We want the biaxial strain in its plane at which the band gap of MgCdCl4 (single layer) comes to 3.880 eV, give or take 0.007 eV, and we are finding it with LDA in FLEUR. All geometries come from an earlier relaxation with PBE. The available settings are 0, +0.8, +1.6 and +3.2 %, and nothing in between can be run.

First up is the run at +1.6 %, which gives 3.845 eV.

Too low so far. To see which way the value moves, we ran a second point at +0.8 % and got 3.876 eV. This meets the target of 3.880 eV within the tolerance, and the search is finished.